### A screen of crystals of space group Cm by maximum zone-centre phonon frequency without LO shift

This page records a search among 13 crystals of space group Cm for a maximum zone-centre phonon frequency without LO shift of 468 cm⁻¹ (tolerance 20 cm⁻¹). Each candidate was calculated individually with PBE as implemented in the unnamed code. The following table lists the mean nearest-neighbour distance of each candidate, taken from earlier calculations.

```
candidate,mean nearest-neighbour distance (Å)
In4As2PN,2.41
WMoSi2Ge2,2.64
TaNb2P3,2.54
Ca4LiGaAs4,2.68
GaIn5N6,2.09
Si5Sn2C,2.20
TaNb2Sb3,2.80
YInB2N4,1.69
Zn3PbTe2SeS,2.54
Si10GeC,2.18
SnPb3TeSe3,2.97
TaNb3Sb2As2,2.67
GaIn2Sb2As,2.63
```

For crystals of space group Cm, earlier results indicate that the maximum zone-centre phonon frequency without LO shift is mostly lower where the mean nearest-neighbour distance is larger. The choice of candidates follows this tendency.

The value obtained for Zn3PbTe2SeS, the starting candidate, is 278 cm⁻¹. As the result falls short of the target, the search moves to a smaller mean nearest-neighbour distance. The next candidate, In4As2PN (2.41 Å), yields 464 cm⁻¹. Since the value is within the tolerance, this crystal is identified as the one sought, and no further candidates need to be examined.